Which of 12 crystals of three elements reaches a minimum direct gap of 7.20 eV, within 0.20 eV? To answer this, I computed the minimum direct gap of one candidate at a time with r2SCAN in GPAW.

The candidates and their known mean atomic masses are shown in the table below.

\begin{tabular}{lrr}
\hline
candidate & structure & mean atomic mass (u) \\
\hline
CdTiO3 & Pmc2\_1 & 41.65 \\
K3SiF7 & P4/mbm & 25.31 \\
BaSrO2 & P-6m2 & 64.24 \\
Zn5Te4Se & Cm & 91.63 \\
CuSbF4 & R-3m & 43.55 \\
NaBrO3 & P2\_13 & 30.18 \\
NaLi2As & Heusler & 27.95 \\
NaAgSe & I4/mmm & 69.94 \\
NaSbN2 & R-3m & 43.19 \\
In5As4P & Imm2 & 90.48 \\
HfTiS4 & P2\_1/m & 59.10 \\
ZnCdSe2 & P-4m2 & 83.93 \\
\hline
\end{tabular}

For crystals of three elements, previous results indicate that the minimum direct gap is mostly smaller when the mean atomic mass is higher. This guided my selection.

The search opened with NaBrO3, which yielded 4.91 eV.

That is too low. Moving to a lower mean atomic mass, I calculated K3SiF7, whose mean atomic mass is 25.31 u, and found 7.18 eV.

With this result inside the tolerance, I identified this crystal as the one sought.